### Selecting among crystals that contain scandium by their mean nearest-neighbour distance

The question addressed here is which of 11 crystals that contain scandium reaches a mean nearest-neighbour distance of 1.9615 Å, allowing a deviation of 0.0400 Å. Candidates were calculated singly with PBEsol in VASP 6.6.1. The mean atomic mass is available for all candidates and is tabulated here.

| candidate | structure | mean atomic mass (u) |
|---|---|---|
| ScAlGaInN4 | Pm | 39.1 |
| YSc3Sb4 | Pm-3m | 88.9 |
| YSc2InN4 | Cccm | 43.7 |
| ScAuSe2 | P3m1 | 100.0 |
| Sc3Al2BN6 | Amm2 | 23.6 |
| ScH2 | fluorite | 15.7 |
| Sc3Ga2InN6 | C2 | 39.4 |
| ScTaGa2Ag2 | Pmc2_1 | 96.8 |
| ScGaIn2N4 | P3m1 | 50.0 |
| LiScAl6 | Fm-3m | 26.7 |
| KScTi2O6 | Amm2 | 27.6 |

Within crystals that contain scandium, the mean atomic mass and the mean nearest-neighbour distance have mostly risen together in earlier results, those with a higher mean atomic mass having a larger mean nearest-neighbour distance. The next candidate is chosen accordingly.

For Sc3Al2BN6, the first candidate, the calculated mean nearest-neighbour distance is 1.8510 Å. As the result falls short of the target, the search moves to a higher mean atomic mass. The next candidate, KScTi2O6 (27.6 u), yields 1.9619 Å. The result falls within the tolerance, so this crystal is the one that was looked for, and the search ends after two runs.